## Dependence of the volume per atom of Ni2AgSn (Heusler) on strain along [111] under uniaxial stress

This section determines the strain along [111] under uniaxial stress at which the volume per atom of Ni2AgSn (Heusler) reaches 14.51 Å³, within 0.02 Å³. The question is answered by calculations with PET-MAD-S 1.6 in UPET. For this purpose, computations are limited to the values -3, -1.5, 0, +1.5 and +3 %.

At +1.5 %, the first run produces a value of 14.61 Å³.

It is known that stretching a crystal usually gives it more volume. As the value at this stage is too high, the search proceeds to −1.5 %, which gives 14.42 Å³.

A straight line fitted to the last two values meets the target at approximately −0.1 %. The run at 0 %, the setting closest to this estimate, returns 14.52 Å³.

This agrees with the target within the tolerance, so no further calculation is required.